### Target minimum direct gap among crystals that contain magnesium

Which of 8 crystals that contain magnesium has a minimum direct gap of 3.21 eV, within 0.06 eV? I calculate the minimum direct gap with vdW-DF in SIESTA 5.4.2, one candidate at a time. All structures come from an earlier relaxation with PBE+D3(BJ). I already have the mean atomic mass for every candidate, as listed here.

```
candidate  structure  mean atomic mass (u)
MgSnO3          P4mm                  38.2
MgTiO3          P4mm                  24.0
MgSn3O4         Amm2                  55.6
MgGeO3          P4mm                  29.0
CaMg2HgO4        R3m                  44.2
MgSn5O6           Cm                  59.5
MgB2I8         P-3m1                  96.5
MgZrO3          P4mm                  32.7
```

In earlier results for crystals that contain magnesium, the minimum direct gap mostly falls as the mean atomic mass rises, so a higher mean atomic mass points to a smaller minimum direct gap. I picked candidates on that basis.

MgSnO3 comes first, and its minimum direct gap is 1.47 eV. Since the value is below the target, I choose MgTiO3, whose mean atomic mass is lower at 24.0 u. Its result is 3.24 eV. This crystal meets the target of 3.21 eV, which ends the search.